Search over strain along [100] under uniaxial stress for a set volume per atom in Li2Al2SiGe3O12 (P1)

For Li2Al2SiGe3O12 (P1), the question is which strain along [100] under uniaxial stress gives a volume per atom of 10.61 Å³, to within 0.01 Å³. It is answered with rigid-ion Morse calculations in LAMMPS 22 Jul 2025. The choice of setting is confined to -1.6, -0.8, 0, +0.8 and +1.6 %.

A first run at -1.6 % yields 10.56 Å³. -0.8 % is chosen next because the value is too low and stretching a crystal usually gives it more volume. It gives 10.59 Å³. By a linear estimate the target lies at about -0.27 %. The nearest setting is 0 %, and it returns 10.62 Å³. This is within the tolerance, so the search ends.